### Tuning the transverse strain of CaSi2 (R-3m) by strain along [1-100] under uniaxial stress

We look for the strain along [1-100] under uniaxial stress that brings the transverse strain of CaSi2 (R-3m) to 0.57 %, to within 0.05 %, with PBEsol calculations run in the unnamed plane-wave code. The available settings are -2.4, -1.2, +1.2 and +2.4 %, and no others.

We start at +1.2 % and obtain -0.26 %. The value so far is too low. Since a crystal that is stretched in one direction usually shrinks across it, the next setting is -1.2 %, which gives 0.27 %. A straight line through the last two results points to roughly -2.6 %. We take -2.4 %, the nearest setting available, and get 0.55 %. That meets the target 0.57 % within the tolerance. Search complete after three runs.